Setting the lattice parameter b of Si2C3 (Imma) by variation of pressure

The question is at which pressure the lattice parameter b of Si2C3 (Imma) reaches 2.9242 Å, within 0.0030 Å. Calculations with PBEsol in Quantum ESPRESSO are used to answer it. Only the settings 0, 3, 6 and 9 GPa were available for the calculations.

A first calculation was made at 9 GPa. It gave 2.8813 Å. It is known that pressure usually shortens the lattice parameters. As the present value is too low, the search moved to 6 GPa, which gave 2.9088 Å. A linear estimate from the last two results places the target near 4.3 GPa. The run at 3 GPa, the closest setting available, gave 2.9262 Å. The result agrees with the target of 2.9242 Å within the tolerance, so no further runs are needed. The search took three runs.